Exercise: search 12 films that contain oxygen for an ionisation energy of 6.7 eV. The tolerance is 0.1 eV. We calculate one candidate at a time with LDA in the unnamed code.

For each candidate, the mean nearest-neighbour distance is known from earlier work. We list them here.

| candidate | crystal structure | film | mean nearest-neighbour distance (Å) |
|---|---|---|---|
| Ag2O(111) | Pn-3m | 5.4 Å | 2.0172 |
| MgSiO3(11-20) | R-3 | 7.1 Å | 1.7536 |
| Bi2SeO2(100) | I4/mmm | 7.7 Å | 2.2940 |
| ZrSi3O8(010) | Cmmm | 9.4 Å | 1.7600 |
| CeO2(100) | I4_1/amd | 4.2 Å | 2.1165 |
| ZrTi3O8(010) | Cmmm | 9.8 Å | 1.8928 |
| Ga2O3(001) | C2/m | 5.6 Å | 1.8123 |
| YBiTeO2(100) | I4mm | 3.9 Å | 2.2879 |
| GaCuO2(10-10) | P6_3/mmc | 10.2 Å | 1.8428 |
| ScInCdO4(11-20) | R3m | 3.4 Å | 2.0197 |
| La2YScO6(010) | Cm | 3.7 Å | 2.0934 |
| GeO2(0001) | P3_121 | 7.5 Å | 1.7444 |

Among films that contain oxygen, a larger mean nearest-neighbour distance mostly goes with a lower ionisation energy. This is known from earlier results. It helps us choose the next candidate.

The search begins with YBiTeO2(100), which gives 4.7 eV. That value is too low. A smaller mean nearest-neighbour distance should help, so we try ZrTi3O8(010) (1.8928 Å). The result is 7.3 eV. A straight line through the last two results puts the target at a mean nearest-neighbour distance of about 1.9840 Å. Of the remaining crystals, Ag2O(111) comes nearest, with 2.0172 Å. It gives 5.6 eV. Step one is to fix the range. By the search rule and the results so far, the mean nearest-neighbour distance of the wanted crystal lies between 1.8928 Å and 2.0172 Å. Step two is to compare the untried candidates with this range. No candidate falls within it. The closest result stays with ZrTi3O8(010), at 7.3 eV.